**Memo: share of As replaced by Sb needed to reach a target density for KMgAs (P4/nmm)**

To find the share of As replaced by Sb that brings the density of KMgAs (P4/nmm) to 3.026 g/cm³ (within 0.020 g/cm³), a series of PBEsol calculations was run in GPAW 26.7.0. Runs are available only at 0, 25, 50, 75 and 100 %.

At 0 %, the starting point, the result is 2.909 g/cm³. Too low at the extreme setting means every candidate left lies on one side of it. The next run uses 50 % and returns 3.106 g/cm³.

The next setting comes from a straight line through the last two runs, which hits the target at roughly 30 %. Nearest available is 25 %, with 3.012 g/cm³. Since this is within tolerance, the search ends after three runs.